For MgO (rock salt), the aim is a Poisson's ratio of 0.18, within 0.01, and the share of Mg replaced by Zn needed for it is sought through calculations with r2SCAN in the unnamed code. Runs could be performed at 0, 25, 50, 75 and 100 % and at no other settings.

At 100 %, the first run yields 0.33. With the first run placed at the extreme end of the range and its result too high, the search could only move in one direction. 50 % was therefore tried next, giving 0.26. The direction was right, the distance not. At 25 %, further along, the value is 0.22. Further along, at 0 %, the value becomes 0.18, the previous step having been too short. That result is within the tolerance, and no further runs were needed.